The aim here is to find the biaxial strain in the (001) plane at which HfO2 (Pca2_1) has a strain normal to the plane of 0.64 %, within 0.10 %. The strain normal to the plane was calculated with PBE in VASP. The setting can take only the values -2, -1, +1 and +2 %, and no other values were available for the calculations.

We started at +2 %, which gives -0.97 %. At this point the value is too low. It is known that a crystal that is stretched in a plane usually gets thinner across it. Following this, we chose +1 %, which gives -0.54 %.

The linear estimate based on the last two runs is about -1.7 %. At -2 %, the nearest setting available, the result is 1.25 %. A straight line through the last two runs reaches the target at about -1.0 %. The nearest available setting is -1 %, which gives 0.60 %. This value is close enough to the target of 0.64 %, and no further runs are needed.